At which biaxial strain in the (0001) plane does the density of GeSnO4 (P-3m1) reach 5.60 g/cm³, within 0.01 g/cm³? We answer this with calculations using rVV10 in the unnamed plane-wave code. Settings in between cannot be run. The allowed settings are -2, -1, 0, +1 and +2 %.

A first run at +1 % gives 5.54 g/cm³. The result so far is too low. We know that stretching a crystal usually lowers its density. So the next run uses 0 %. It gives 5.61 g/cm³. The tolerance is met. The search took two runs in total. By interpolation between the runs, the value 5.60 g/cm³ lies at about +0.14 %.